Finding the pressure that gives Pd (fcc) the wanted mean nearest-neighbour distance

For Pd (fcc) I looked for the pressure that gives a mean nearest-neighbour distance of 2.7934 Å, accepting a deviation of up to 0.0030 Å. The calculations were done with GFN1-xTB in tblite 0.8.0. Only the following settings can be run: 0, 1.5, 3 and 6 GPa.

My first setting was 0 GPa, which gives 2.8175 Å. Status: the value is too high. From physics, pressure usually brings the atoms closer together. I therefore ran 1.5 GPa next, which returned 2.8083 Å. From the last two runs, a linear estimate points to about 3.9 GPa, so I chose 3 GPa as the nearest available setting. It gives 2.7995 Å. That step went the right way but not far enough, so I moved on to 6 GPa. It gives 2.7830 Å. Conclusion: no available setting gives 2.7934 Å within tolerance. The results for 3 GPa and 6 GPa, which sit next to each other, fall on either side of it. 3 GPa comes closest with 2.7995 Å. Interpolating linearly between the two, I expect the target at about 4.1 GPa.